# Target volume per atom of Cd5TeSe2S2 (I-4m2): determination of the biaxial strain in the (100) plane

At which biaxial strain in the (100) plane does the volume per atom of Cd5TeSe2S2 (I-4m2) reach 27.46 Å³, within 0.03 Å³? Calculations with LDA in SIESTA answer this. The accessible settings are limited to -0.75, 0, +0.75 and +1.5 %.

At 0 %, the first result is 27.08 Å³. So far the value is too low, and stretching a crystal usually gives it more volume. This points to +1.5 %, which gives 27.47 Å³. The result is within the tolerance, so the search stops here, after two runs. Exactly 27.46 Å³ lies at about +1.462 %, by interpolation between runs.